Finding the biaxial strain in the (001) plane that gives CrWN2 (Pmm2) the wanted density

The goal is a density of 12.227 g/cm³ for CrWN2 (Pmm2), within 0.030 g/cm³. We change the biaxial strain in the (001) plane and calculate the density with PBEsol, using Quantum ESPRESSO 7.5. Only the settings -1.6, -0.8, 0, +0.8 and +1.6 % can be used for the runs.

The first run is at 0 %. It gives 12.111 g/cm³. So far the result is too low. We use a known fact here: stretching a crystal usually lowers its density. This points to -1.6 %, which gives 12.383 g/cm³. We draw a straight line through the last two results. It meets the target at about -0.68 %. We run at -0.8 %, the closest setting we have, and get 12.248 g/cm³. We are close enough to 12.227 g/cm³ now, so we stop. In total we made three runs.